How we picked a crystal by its band gap from crystals that contain silver

The question was which of 11 crystals that contain silver had a band gap of 2.32 eV, within 0.10 eV. We calculated the band gap one candidate at a time, with HSE06 in the unnamed plane-wave code. We did not relax the structures in these runs. That had been done beforehand with r2SCAN.

This was the mean atomic mass we already knew for each candidate:

| candidate | structure | mean atomic mass (u) |
|---|---|---|
| GaAgO2 | P3m1 | 52 |
| Ag2SnTe3 | Cmc2_1 | 120 |
| Ag3Au | P6_3/mmc | 130 |
| ScAl2Ag3O6 | C2/m | 43 |
| Ag2SiTe3 | Cmc2_1 | 104 |
| Zn2AlAgS3O | Cm | 47 |
| SrAgO2 | P4/mmm | 57 |
| AgInTe2 | R3m | 119 |
| In3Ag5O4 | P2 | 79 |
| AgGePS | R3m | 61 |
| AgPO3 | Fd-3m | 37 |

Earlier results for crystals that contain silver showed that those with a higher mean atomic mass mostly had a smaller band gap. We used that to guide the choice.

1. The first candidate was AgPO3, and its band gap came out as 2.54 eV.
2. Since the result was above the target, we moved to a higher mean atomic mass and took ScAl2Ag3O6 (43 u), which gave 2.91 eV.
3. This time the rule of thumb failed. ScAl2Ag3O6 took us further from the target, so the mean atomic mass was not all that counted. We kept going. With the result above the target, we chose AgGePS, which had a higher mean atomic mass at 61 u, and got 0.61 eV.
4. Going by a straight line through the two latest results, we wanted a mean atomic mass near 48 u. That pointed to Zn2AlAgS3O, with 47 u, which gave 2.30 eV.

So this crystal was the one, and the search ended.